**A search over biaxial strain in the (010) plane for a target density in Ta5Ag3 (C2/m)**

For Ta5Ag3 (C2/m), we look for the biaxial strain in the (010) plane that gives a density of 14.22 g/cm³, accepting a deviation of 0.02 g/cm³. The runs are done with VASP at the r2SCAN level. In this protocol, the allowed settings are fixed to -0.8, 0, +0.8 and +1.6 %. Intermediate settings cannot be run.

We start at 0 % and obtain 14.35 g/cm³. Known from physics: stretching a crystal usually lowers its density. With the current value too high, the search moves to +1.6 % and obtains 14.11 g/cm³.

From a linear estimate through the two most recent runs, the target should lie at about +0.87 %. The next run is at +0.8 %, the nearest available setting, and gives 14.23 g/cm³. The result is within the tolerance, which completes the search. In total we made three runs.